Setting the Fermi velocity of Mn3Si (Fm-3m) by adjusting the biaxial strain in the (001) plane

The task is to find the biaxial strain in the (001) plane that brings the Fermi velocity of Mn3Si (Fm-3m) to 1.87 ×10⁵ m/s within 0.01 ×10⁵ m/s. I use MVS in VASP 6.6.1 for each run. The structures used here had already been relaxed with PBEsol. I can only carry out calculations at -0.5, 0, +0.5 and +1 % and at no other setting.

I start at 0 %, which gives 1.83 ×10⁵ m/s.

Since the result is too low and a single run shows no direction, I add a run at +1 %. It yields 1.91 ×10⁵ m/s.

From the last two points, a straight line gives roughly +0.50 %. The closest setting I can use is +0.5 %, and it gives 1.87 ×10⁵ m/s.

The run at +0.5 % gives 1.87 ×10⁵ m/s, which lies within the tolerance. So the answer is +0.5 %, found in three runs.